We searched among 11 crystals of three elements for one with an effective electron mass of 0.27 mₑ, within 0.02 mₑ, calculating the effective electron mass with PBEsol+D3 in GPAW for one candidate at a time. For each candidate, the minimum direct gap obtained in earlier calculations is given in the table below.

| candidate | structure | minimum direct gap (eV) |
|---|---|---|
| CdZnS2 | P3m1 | 1.390 |
| CaSO4 | F-43m | 5.195 |
| CsNa2As | Heusler | 0.654 |
| CsNa2P | Heusler | 1.051 |
| ZnAl2S4 | spinel | 2.373 |
| CsNa2Sb | Heusler | 0.912 |
| Al3SbAs2 | P3m1 | 0.773 |
| AlInAs2 | P-4m2 | 0.765 |
| H4NF | P6_3mc | 6.610 |
| In2SeS | R3m | 0.496 |
| Al4Sb3As | Amm2 | 0.500 |

Among crystals of three elements, earlier results indicate that a larger minimum direct gap is mostly accompanied by a larger effective electron mass. This relation was used to select the next candidate.

The search started with CaSO4, whose effective electron mass comes out as 0.70 mₑ. As the value lies above the target, the search continued with CsNa2Sb, which has a smaller minimum direct gap of 0.912 eV and gives 0.27 mₑ. With agreement within the tolerance, this crystal is the one sought, found after two runs.